Screening crystals of space group I4/m by formation energy

Using r2SCAN in GPAW, we search 13 crystals of space group I4/m for one with a formation energy of -0.855 eV/atom, allowing a deviation of 0.100 eV/atom. Candidates are calculated one at a time. Here are the candidates with their mean atomic mass, which is known in advance.

<table>
<tr><th>candidate</th><th>mean atomic mass (u)</th></tr>
<tr><td>Sr2TiSnO6</td><td>43.78</td></tr>
<tr><td>CsScTl2F6</td><td>70.06</td></tr>
<tr><td>Ti4NbN5</td><td>35.44</td></tr>
<tr><td>NiWPb2O6</td><td>75.29</td></tr>
<tr><td>Sc4InN5</td><td>36.47</td></tr>
<tr><td>Nb5Se4</td><td>86.71</td></tr>
<tr><td>AlCu4</td><td>56.23</td></tr>
<tr><td>Sr2NiSeO6</td><td>40.89</td></tr>
<tr><td>Sr2TiNbO6</td><td>41.20</td></tr>
<tr><td>Zr5Te4</td><td>107.39</td></tr>
<tr><td>Nb4N5</td><td>49.07</td></tr>
<tr><td>TiAu4</td><td>167.15</td></tr>
<tr><td>B2Te5</td><td>94.23</td></tr>
</table>

Earlier results for crystals of space group I4/m show that those with a higher mean atomic mass mostly have a higher formation energy. We use this to guide the choice of the next candidate.

For Ti4NbN5, the first candidate, the calculated formation energy is -1.769 eV/atom. That is too low. Moving to a higher mean atomic mass, we take CsScTl2F6, whose mean atomic mass is 70.06 u. Its result is -3.047 eV/atom. For CsScTl2F6, the value moved away from the target, contrary to the rule of thumb. This shows that the mean atomic mass does not decide everything, and we continue. Since the result is below the target, we look for a higher mean atomic mass. TiAu4, at 167.15 u, gives -0.298 eV/atom. The value lies above the target. We therefore choose a crystal with a lower mean atomic mass, namely B2Te5 (94.23 u), which gives 0.159 eV/atom. The result for B2Te5 went the wrong way, despite the rule of thumb. The mean atomic mass alone does not settle the question, so we keep searching. Since the result is above the target, we look for a lower mean atomic mass. NiWPb2O6, at 75.29 u, gives -1.698 eV/atom. The linear estimate from the last two results is a mean atomic mass of about 83.89 u. The closest remaining candidate is Nb5Se4, with 86.71 u, and it yields -0.807 eV/atom. That is close enough to -0.855 eV/atom, and the search among the crystals is complete.